We searched for the pressure at which the minimum direct gap of HfSe2 (CdI2 type) equals 1.46 eV to within 0.02 eV. All runs used r2SCAN+rVV10 as implemented in the unnamed code. The accessible settings are restricted to 0, 1, 2, 3 and 4 GPa.

We started at 0 GPa and obtained 1.77 eV. Starting at the limit of the range, the first run gave too high a value. The remaining settings all lie on one side of it. Of these, 1 GPa comes next. Its run gives 1.66 eV. The last two runs define a straight line that meets the target at roughly 2.8 GPa. The nearest setting we could use was 3 GPa, and it gave 1.51 eV. Drawing a straight line through the last two results gives about 3.7 GPa for the target. The closest setting available, 4 GPa, gave 1.45 eV. This meets the tolerance. In total, the search required four runs.